**A target defect formation energy among lead vacancies**

Question: which of 14 lead vacancies has a defect formation energy of 3.53 eV, within 0.20 eV? The defect formation energy is calculated with SevenNet-l3i5 in SevenNet, one candidate at a time. Earlier calculations give the outward shift of the neighbours of each candidate:

\begin{tabular}{lrrr}
\hline
candidate & crystal structure & defect & mean outward shift of neighbours (Å) \\
\hline
BaPbO3 & Imma & Pb vacancy, cell of 29 atoms & 0.16 \\
PbClF & P4/nmm & Pb vacancy, cell of 23 atoms & 0.27 \\
Ti2SnPb3O9 & Cmm2 & Pb vacancy (site 1 of 2), cell of 29 atoms & 0.24 \\
PbTe & rock salt & Pb vacancy, cell of 31 atoms & 0.02 \\
Ag5Pb2O6 & P-31m & Pb vacancy, cell of 25 atoms & 0.30 \\
MgPb3Se4 & R-3m & Pb vacancy (site 2 of 2), cell of 31 atoms & 0.01 \\
TiSnPb2O6 & R3m & Pb vacancy (site 2 of 2), cell of 29 atoms & 0.17 \\
Pb3Te2Se & P-3m1 & Pb vacancy (next to 3 Se and 3 Te), cell of 23 atoms & -0.01 \\
Ru4Pb4O13 & F-43m & Pb vacancy, cell of 41 atoms & 0.16 \\
SnPb4TeSe4 & R3m & Pb vacancy (site 2 of 4), cell of 29 atoms & 0.10 \\
Ge3Pb & P-4m2 & Pb vacancy, cell of 31 atoms & -0.60 \\
PbO2 & Pbcn & Pb vacancy, cell of 23 atoms & 0.04 \\
Pb2TeSe & Cm & Pb vacancy (site 6 of 6), cell of 23 atoms & 0.01 \\
PbTiO3 & P4mm & Pb vacancy, +0.5\% biaxial strain in the (001) plane, cell of 29 atoms & 0.14 \\
\hline
\end{tabular}

Among lead vacancies, those whose outward shift of the neighbours is larger have mostly shown a higher defect formation energy in earlier results. The search uses this as a guide.

The Pb vacancy in Pb2TeSe comes first. Its defect formation energy is 1.31 eV. The result is too low. Next comes the Pb vacancy in Ti2SnPb3O9, whose outward shift of the neighbours is larger (0.24 Å). It gives 3.76 eV. A straight line through the two latest results reaches the target at an outward shift of the neighbours of about 0.22 Å. Next is the Pb vacancy in TiSnPb2O6, the closest left at 0.17 Å, giving 3.52 eV. With this result the search has found its crystal, after three runs.